# Adjusting share of Ga replaced by Sc to reach a chosen lattice parameter c in AlGa3In2N6 (Cm)

Goal for AlGa3In2N6 (Cm): find the share of Ga replaced by Sc that gives a lattice parameter c of 7.9087 Å, to within 0.0090 Å. Runs are done in VASP 6.6.1 at the PBEsol level. The available settings are 0, 33.3, 66.7 and 100 %, and no others can be run.

Starting at 66.7 %, the calculation gives 7.9498 Å. With the value above target, the next run goes to 0 % to see the trend. It gives 7.7814 Å. Since the target falls between 0 % and 66.7 %, the next run is at 33.3 %, between them: 7.9025 Å. This meets the target of 7.9087 Å. Search ends. Exactly 7.9087 Å lies at about 37.7 % by interpolation between runs.